The task: find among 13 crystals of two elements one whose density is 7.16 g/cm³, within 0.60 g/cm³. I worked through the candidates one at a time with PBEsol+rVV10 in Quantum ESPRESSO.

Here is the mean atomic mass of each candidate, known in advance:

```
candidate    structure  mean atomic mass (u)
TiAs         NiAs type                  61.4
PdPt              R-3m                 150.8
MgSe       zinc blende                  51.6
TiNi         CsCl type                  53.3
MnPt3       Cu3Au type                 160.0
TiAu         CsCl type                 122.4
PtSe2        CdI2 type                 117.7
MoS2               R3m                  53.4
LiF          rock salt                  13.0
SnO             P4/nmm                  67.4
CuPd              R-3m                  85.0
HfC          rock salt                  95.3
MoGe2           I4/mmm                  80.4
```

Earlier results offer a useful hint for crystals of two elements. Those with a higher mean atomic mass mostly also have a higher density, so I chose with that in mind.

1. I began with HfC and got 13.10 g/cm³.
2. Since the value is too high, I chose MgSe, with a mean atomic mass of 51.6 u, which is lower. The result is 3.36 g/cm³.
3. A straight line through the last two results puts the target at a mean atomic mass of about 68.6 u. Of the remaining candidates, SnO comes nearest (67.4 u), and it gives 7.00 g/cm³.

That value is what I was looking for, so the search ends with this crystal.